# Finding the pressure that gives AlB5N6 (Amm2) a chosen lattice parameter a

Our task is to find the pressure for which the lattice parameter a of AlB5N6 (Amm2) comes to 6.07 Å, allowing a deviation of 0.03 Å. The calculations are done with rev-vdW-DF2 in VASP. The available settings are 0, 1.5, 3, 4.5 and 6 GPa. Any answer therefore has to be one of these values.

A first run at 0 GPa returns 6.61 Å. The result so far is too high. Since pressure usually shortens the lattice parameters, the next setting should lie on the side that corrects this, so we ran 3 GPa, which gave 6.20 Å. Drawing a straight line through the last two results, we expect the target near 4.0 GPa. We take the closest setting we can, 4.5 GPa, and get 6.07 Å. That is close enough to the target of 6.07 Å, and no further runs were needed. In total the search took three runs.

The next table gathers the runs from this section in the sequence in which they were done.

```
pressure (GPa)	a (Å)
0	6.61
3	6.20
4.5	6.07
```